Target: volume per atom of HfWO5 (Pm) at 13.6 Å³ ± 0.1 Å³. Variable: biaxial strain in the (001) plane. Method PBE, program SIESTA. Runs are available only at -2, -1, 0, +1 and +2 %.

Start at 0 %. Result: 14.0 Å³. Value so far is too high. Since stretching a crystal usually gives it more volume, the next setting is -1 %, which gives 13.8 Å³.

From a linear fit to the last two runs, target near -2.0 %. Closest setting -2 % gives 13.6 Å³. The result is close enough to 13.6 Å³. Search ends.

Summary of all runs above, oldest first:

```
strain (%)	volume per atom (Å³)
0	14.0
-1	13.8
-2	13.6
```